Using MACE-MPA-0 in MACE 0.3.16, we look for the strain along [001] under uniaxial stress that brings the density of Ta2W2Mo (Fmm2) to 16.417 g/cm³, with a tolerance of 0.006 g/cm³. The available settings are limited to -2.4, -1.6, -0.8 and 0 %.

Our first try is at 0 %, which gives 16.297 g/cm³. Our current value is too low, and stretching a crystal usually lowers its density. The search therefore moves to -1.6 %, which gives 16.377 g/cm³. From a straight line through the previous two runs, the estimate is about -2.40 %. The next run is at -2.4 %, as near to it as we can get, giving 16.413 g/cm³. The result falls within the tolerance, so the search is finished after three runs.

To close this part, the table below shows each of the runs in turn, in the order they were made.

```
strain (%)  density (g/cm³)
0                    16.297
-1.6                 16.377
-2.4                 16.413
```